**Finding the biaxial strain in the (001) plane that gives Si3Ge3N8 (C2) a chosen mean nearest-neighbour distance**

Using Quantum ESPRESSO 7.5 with PBEsol, we search for the biaxial strain in the (001) plane giving Si3Ge3N8 (C2) a mean nearest-neighbour distance of 1.7696 Å, within 0.0010 Å. Runs can only be done at -1.6, -0.8, 0, +0.8 and +1.6 %.

At 0 %, the first result is 1.7638 Å. So far the result is too low. Given that stretching a crystal usually moves its atoms apart, +0.8 % is the natural next step, and it gives 1.7689 Å. Since this falls within the tolerance, no further run is needed.